Screening crystals of space group P-6m2 for a given maximum zone-centre phonon frequency without LO shift

Using LDA in GPAW, we calculate the maximum zone-centre phonon frequency without LO shift of 12 crystals of space group P-6m2 one by one until a value of 741.9 cm⁻¹, within 40.0 cm⁻¹, is found.

Values of mean nearest-neighbour distance for all candidates, known from earlier calculations, are collected in the table below.

| candidate | mean nearest-neighbour distance (Å) |
|---|---|
| TaMoC2 | 2.1841 |
| SrScGeH | 2.4040 |
| Na3ICl2 | 2.8457 |
| Al2SeS | 2.3651 |
| BaScGeH | 2.4720 |
| CaLiAs | 2.6570 |
| WMoS4 | 2.3810 |
| CaYGeH | 2.4481 |
| CaScGeH | 2.3354 |
| Ga2TeSe | 2.4788 |
| SrLiAs | 2.7484 |
| BaNaAs | 3.0119 |

Earlier results for crystals of space group P-6m2 link a larger mean nearest-neighbour distance to a lower maximum zone-centre phonon frequency without LO shift in most cases, and the candidates are chosen accordingly. CaYGeH is calculated first and gives a maximum zone-centre phonon frequency without LO shift of 1282.7 cm⁻¹. Since the result exceeds the target, the next candidate has a larger mean nearest-neighbour distance. This is Na3ICl2 (2.8457 Å), which gives 240.7 cm⁻¹. From the last two results, a linear estimate suggests a mean nearest-neighbour distance of about 2.6545 Å. Among the remaining crystals, CaLiAs (2.6570 Å) is closest, and its value is 469.6 cm⁻¹. Being below the target, the result calls for a smaller mean nearest-neighbour distance. The next candidate, BaScGeH at 2.4720 Å, gives 754.8 cm⁻¹. This crystal meets the target, and no further candidates are examined.